Using r2SCAN in VASP, we searched for the pressure at which the volume per atom of NaBr (rock salt) equalled 22.7 Å³ within 0.2 Å³. The available settings were 0, 1.5, 3 and 4.5 GPa, and no calculations were made between or beyond them.

We began at 1.5 GPa and obtained 24.6 Å³. The result so far was too high. Since pressure lowers the volume per atom, the next run used 4.5 GPa, which gave 22.6 Å³. The value was within the tolerance of the target, which ended the search. Had we wanted exactly 22.7 Å³, interpolation between the runs suggested a setting of about 4.35 GPa.